The aim here is to find the pressure that gives Hf2TiRuN4 (Pmmm) a lattice parameter b of 4.434 Å, within 0.002 Å. All runs use PBE, in VASP. The calculations cover only the settings 0, 2, 4 and 6 GPa.

The search starts at 0 GPa. This gives 4.445 Å.

The result so far is too high. Since pressure usually shortens the lattice parameters, the next setting is 2 GPa. It gives 4.434 Å.

This lies close enough to the target of 4.434 Å. The search stops after two runs.